The strain along [110] under uniaxial stress at which the minimum direct gap of GaIn3P4 (P-43m) reaches 0.70 eV, within 0.01 eV, is sought by calculations with PBE+D3(BJ) in CP2K. No settings other than -3.6, -2.4, -1.2 and 0 % were considered in the runs.

The search is started at 0 %, which gives 0.74 eV. A value that is too high was obtained in the first run, which used the extreme setting. Only one side is therefore left, and -1.2 % is run next, giving 0.70 eV. The target is thus met within the tolerance after two runs.